The biaxial strain in the (001) plane at which the strain normal to the plane of Pb2SeS (P4/mmm) equals 0.30 % within 0.03 % is sought. Calculations are carried out with PBEsol in VASP. No setting other than -1.5, -0.75, +0.75 and +1.5 % can be used in a run.

The first run is made at +1.5 % and gives -0.30 %. The next setting is -0.75 %, since the value so far is too low and a crystal that is stretched in a plane usually gets thinner across it. The run with -0.75 % returns 0.15 %.

A straight line through the last two runs reaches the target at about -1.50 %. The nearest available setting, -1.5 %, is used next and gives 0.30 %. This result is accepted as within the tolerance, and the search is concluded.